### Finding the biaxial strain in the (0001) plane that gives V2GaC (P6_3/mmc) a target volume per atom

For V2GaC (P6_3/mmc), the goal is a volume per atom of 11.64 Å³ within 0.03 Å³, and HSE06 calculations in the unnamed plane-wave code are used to find the biaxial strain in the (0001) plane that achieves it. Runs were possible at -1, 0, +1 and +2 % and at no other settings, which limits the question to these points.

At -1 %, the initial run gives 11.43 Å³. The value so far was too low. Because stretching a crystal usually gives it more volume, the next run used 0 %, which gave 11.59 Å³.

Continuing in the same direction, a run at +2 % gives 11.87 Å³, since the last step had not gone far enough. The target lies between the results at 0 % and +2 %, so the next run is at +1 %, between the two. It gives 11.74 Å³. The target of 11.64 Å³ falls between the results for 0 % and +1 %, and since no setting lies between these two, the search stops here without success. Of the pair, 0 % comes closest, at 11.59 Å³. A linear estimate between the two gives about +0.3 %.